# Search among crystals that contain vanadium for a target c-axis product of resistivity and mean free path

Among 9 crystals that contain vanadium, I searched for one with a c-axis product of resistivity and mean free path within 0.40 ×10⁻¹⁶ Ω m² of 6.69 ×10⁻¹⁶ Ω m², calculating the candidates one at a time with r2SCAN in the unnamed code. The following table shows, for every candidate, the Fermi velocity known from earlier calculations.

| candidate | mean Fermi velocity (×10⁵ m/s) |
|---|---|
| V3Mo (P4/mmm) | 3.81 |
| Nb2V (I4/mmm) | 3.98 |
| VRuN2 (P-6m2) | 3.26 |
| VWN (R3m) | 3.24 |
| V2AlC (R-3m) | 2.49 |
| VWPC (R3m) | 3.66 |
| VMoSiC (P3m1) | 2.62 |
| VWC2 (P-4m2) | 3.82 |
| V3W (P4/mmm) | 4.02 |

For crystals that contain vanadium, earlier results indicate that a higher Fermi velocity mostly goes with a smaller value of c-axis product of resistivity and mean free path, and I chose the candidates with this in mind.

A first run for VMoSiC gives 14.04 ×10⁻¹⁶ Ω m².

Too high, so I looked for a higher Fermi velocity and took VRuN2 (3.26 ×10⁵ m/s). The result is 6.46 ×10⁻¹⁶ Ω m².

This crystal meets the target of 6.69 ×10⁻¹⁶ Ω m², and I ended the search here.